To find a crystal with an effective electron mass of 0.16 mₑ, within 0.02 mₑ, among 9 crystals of space group P3m1, we calculate the effective electron mass of the candidates one by one, with PBEsol in the unnamed plane-wave code. From earlier calculations we already know the minimum direct gap of every candidate. They are collected here.

```
candidate   minimum direct gap (eV)
MgZnAsF                       1.093
HfSiSn2O8                     2.865
Mg2ZnCdSe4                    1.257
ZrSiGe2O8                     3.209
AgGaS2                        1.069
AlGaBN3                       3.286
Al5GaAs3P3                    1.484
Al6As5P                       1.695
Ga6As5P                       0.571
```

Earlier results for crystals of space group P3m1 show that those with a larger minimum direct gap mostly have a larger effective electron mass, and this guides the choice.

The first candidate is Al6As5P, and its effective electron mass comes out as 0.41 mₑ. That is too high, so we turn to a crystal with a smaller minimum direct gap: AgGaS2, whose minimum direct gap is 1.069 eV. It gives 0.29 mₑ. The result exceeds the target. Next comes Ga6As5P, with a smaller minimum direct gap of 0.571 eV, and it gives 0.06 mₑ. After three runs, the search ends without a match. Going by the results so far and the rule we used to guide the search, the crystal we want should have a minimum direct gap between 0.571 eV and 1.069 eV. None of the untried candidates lies in that interval. The closest result was that of Ga6As5P, at 0.06 mₑ.